Goal: a maximum zone-centre phonon frequency without LO shift of 355.50 cm⁻¹, within 10.00 cm⁻¹, among 16 crystals that contain sulfur. Candidates are calculated singly with PBE in VASP. Each candidate comes with its mean atomic mass, which is already known:

| candidate | mean atomic mass (u) |
|---|---|
| Tl2SnAs2S6 (P-3) | 79.06 |
| Mg3Se2S (P-6m2) | 43.82 |
| AgS3 (Im-3m) | 51.01 |
| GeSnSeS (P4/mmm) | 75.59 |
| Cd2SeS (Pmn2_1) | 83.96 |
| CsNaS (P4/nmm) | 62.65 |
| HfS2 (I4_1/amd) | 80.87 |
| Zn4TeSe2S (I-4) | 72.39 |
| Zn2SeS (Pmn2_1) | 60.45 |
| Cd4SeS3 (P3m1) | 78.10 |
| MgS2 (P6_3/mmc) | 29.48 |
| NaLiS (P6_3/mmc) | 20.66 |
| Li4InAg3S4 (P-43m) | 49.54 |
| Al5CuS8 (F-43m) | 32.50 |
| MgCd2Se2S (P-3m1) | 73.19 |
| SnPb2SeS2 (P3m1) | 112.70 |

Earlier results hold a useful trend for crystals that contain sulfur. Their maximum zone-centre phonon frequencies without LO shift mostly fall as their mean atomic masses rise, so a higher mean atomic mass points to a lower maximum zone-centre phonon frequency without LO shift, and this guides the choice.

Starting with MgCd2Se2S, the maximum zone-centre phonon frequency without LO shift comes out as 273.54 cm⁻¹. This is too low, so the next candidate has a lower mean atomic mass: AgS3, at 51.01 u. It gives 282.53 cm⁻¹. Too low, so we move to a lower mean atomic mass. For Al5CuS8, with 32.50 u, the result is 443.99 cm⁻¹. The linear estimate from the last two results places the target near a mean atomic mass of 42.64 u. The closest candidate left is Mg3Se2S (43.82 u), which yields 353.32 cm⁻¹. Its value matches the target of 355.50 cm⁻¹ within the tolerance, so this is the crystal we were looking for.